Target: a strain normal to the plane of -1.8 % for AlN (zinc blende), within 0.2 %. The setting varied is biaxial strain in the (001) plane, and each run uses PBE in CP2K. Only the following settings can be calculated: -1.6, -0.8, +0.8 and +1.6 %.

At -1.6 %, the first result is 1.6 %. With the result too high and given that a crystal that is stretched in a plane usually gets thinner across it, the search moves to +0.8 %: -0.9 %.

Drawing a straight line through the last two results gives about +1.66 %, so the next run is at +1.6 %, the nearest setting. It gives -1.7 %. This is within the tolerance, so the search ends.